Question: which pressure brings the density of Nb2Si3C5 (R3m) to 4.80 g/cm³, within 0.01 g/cm³? We use PBEsol calculations in VASP to find out. Pick the setting from this list: 0, 2, 4 and 6 GPa. Other values cannot be run.

The search starts at 0 GPa, with a result of 4.67 g/cm³. The value so far is too low. Since pressure raises the density, we move to 2 GPa. It gives 4.72 g/cm³.

We draw a straight line through the last two results. It meets the target at about 5.2 GPa. We run at 6 GPa, the closest setting we have, and get 4.80 g/cm³. This lies within the tolerance. The search took three runs.